We vary the pressure for Sc2PBr (P4/mmm). The goal is a Fermi velocity of 2.92 ×10⁵ m/s, within 0.01 ×10⁵ m/s. The calculations use PBEsol in GPAW. The calculations can be done only at 0, 4, 8 and 12 GPa.

At 4 GPa, the first run gives 2.83 ×10⁵ m/s.

The result is below the target. We do not yet know the direction. A second run at 0 GPa gives 2.73 ×10⁵ m/s.

A straight line through the last two runs reaches the target at about 7.6 GPa. The nearest available setting is 8 GPa. It gives 2.92 ×10⁵ m/s.

This result matches 2.92 ×10⁵ m/s within the tolerance. So the search is complete.